We search 9 films with (110) faces for a surface energy of 1.690 J/m² within 0.070 J/m², running PET-OMat-S in UPET on one candidate after another.

The table below lists the mean nearest-neighbour distance of each candidate from earlier calculations.

| candidate | crystal structure | film | mean nearest-neighbour distance (Å) |
|---|---|---|---|
| Al5Fe3(110) | P4/mmm | 8.3 Å | 2.47 |
| ScHfCo2(110) | Heusler | 6.7 Å | 2.63 |
| Si3C(110) | Imm2 | 9.7 Å | 1.89 |
| MgAg2(110) | C2/m | 8.9 Å | 2.82 |
| Cs3K2Cl5(110) | P4/mmm | 8.6 Å | 3.39 |
| SnAs(110) | rock salt | 16.2 Å | 2.81 |
| VPtSi(110) | half-Heusler | 4.1 Å | 2.43 |
| CaB6(110) | Pm-3m | 5.9 Å | 1.86 |
| Mn2CoNi(110) | P4/mmm | 6.1 Å | 2.44 |

Earlier results show a trend within films with (110) faces. A larger mean nearest-neighbour distance mostly comes with a lower surface energy, which points to the next candidate.

1. We start with Al5Fe3(110), which gives 1.811 J/m².
2. The result exceeds the target. We move to a larger mean nearest-neighbour distance and take ScHfCo2(110) (2.63 Å), which yields 1.653 J/m².

The result lies within the tolerance, so this is the crystal we look for, found after two runs.